**Picking a crystal by its longitudinal speed of sound from crystals of space group R-3m**

Here we have 15 crystals of space group R-3m, and we look for one with a longitudinal speed of sound of 8.98 km/s, within 0.20 km/s. The longitudinal speed of sound is calculated for one candidate at a time with PBE in the unnamed code. Here is the mean atomic mass of each candidate, which is already known:

| candidate | mean atomic mass (u) |
|---|---|
| Ta5W2C7 | 97 |
| RbKSn2O3 | 59 |
| Ge3Sn3P8 | 59 |
| SrPbCl4 | 73 |
| ZrMoN2 | 54 |
| LiBiTe2 | 118 |
| NaBiTe2 | 122 |
| Y3In2N5 | 57 |
| KSbS2 | 56 |
| FeO | 36 |
| HfTi4N5 | 44 |
| Sc3AlN4 | 27 |
| KBiTe2 | 126 |
| In2CN | 64 |
| YSc4N5 | 34 |

Earlier results tell us something useful about crystals of space group R-3m: when the mean atomic mass is higher, the longitudinal speed of sound is mostly lower. This guides which candidate we pick. The first candidate is KSbS2, which gives 4.51 km/s. To bring the value up, we go to a crystal with a lower mean atomic mass: Sc3AlN4, at 27 u. This gives 9.76 km/s. A linear estimate based on the last two results points to a mean atomic mass of about 31 u. We pick YSc4N5, whose mean atomic mass of 34 u is nearest among the remaining crystals, and get 9.03 km/s. This crystal meets the target of 8.98 km/s, so no more candidates need to be checked. In total the search took three runs.